Searching single layers for a wanted electron affinity

Among 10 single layers, the one with an electron affinity of 4.82 eV is to be found, to within 0.06 eV. The candidates are calculated one at a time in Quantum ESPRESSO 7.5 with AM05. A different method, PBE, had been used to relax the crystal structures before these calculations were made.

Before the search is started, the known values of band gap for the candidates are listed, taken from earlier calculations.

| candidate | band gap (eV) |
|---|---|
| PtSnS4 | 1.22 |
| CaMgCl4 | 5.42 |
| SnSe2 | 0.77 |
| Ge2SeS | 1.35 |
| Bi2Te3 | 1.05 |
| MoSe2 | 1.46 |
| MoS2 | 1.66 |
| Mo3Se2S4 | 1.59 |
| Hf3Se5S | 0.99 |
| Sn2SeS | 1.17 |

In earlier results for single layers, crystals with a larger band gap mostly showed a smaller electron affinity. Candidates are therefore picked with this trend in mind. First, Ge2SeS is calculated, and a value of 3.36 eV is found. A smaller band gap should bring the value up, so SnSe2 is chosen, with 0.77 eV. Its result is 5.26 eV. The next candidate is chosen with a straight line through the last two results, which meets the target at a band gap of about 0.90 eV. This is closest to Hf3Se5S (0.99 eV), which gives 4.85 eV. The crystal that was sought has thus been found.